Target: elastic constant C33 of 46.06 GPa (tolerance 3.00 GPa). Candidates: 16 crystals of space group R-3m that contain bromine. Method: PBEsol, VASP, one candidate per run. For each candidate, the volume per atom from earlier calculations is listed below.

| candidate | volume per atom (Å³) |
|---|---|
| Ca2AsBr | 27.420 |
| Li4BrN | 13.406 |
| Tl2BrCl | 33.421 |
| Na4TlBrCl4 | 24.569 |
| Sr2BrN | 23.875 |
| Ca2PBr | 26.218 |
| Sr2PBr | 30.796 |
| NaAgBr2 | 24.406 |
| In2BrCl | 32.434 |
| Sr2AsBr | 32.058 |
| Cs2Cd2Br3F3 | 25.062 |
| Ca2BrN | 19.875 |
| Ca2AuBrO2 | 19.449 |
| K4BrCl3 | 31.608 |
| Cs2Cd2I3Br3 | 37.020 |
| Cs2BrCl | 43.758 |

Trend used for selection, valid for crystals of space group R-3m that contain bromine: a larger volume per atom usually goes with a lower elastic constant C33, according to earlier results. First calculated: Sr2BrN, with an elastic constant C33 of 90.66 GPa. Since the value is above the target, Cs2Cd2I3Br3 is chosen for its larger volume per atom (37.020 Å³). Result: 38.30 GPa. Fitting a straight line to the last two points gives a volume per atom of about 35.072 Å³. Tl2BrCl, at 33.421 Å³, is the nearest match left. It yields 25.89 GPa. For Tl2BrCl, the deviation from the target increased despite the trend in volume per atom. The rule of thumb does not hold in every case. Since the value is below the target, Ca2AsBr is chosen for its smaller volume per atom (27.420 Å³). Result: 51.15 GPa. A straight line through the last two results puts the target at a volume per atom of about 28.629 Å³. Of the candidates left, Sr2PBr comes nearest, at 30.796 Å³, and it gives 46.90 GPa. This crystal is the one that was looked for.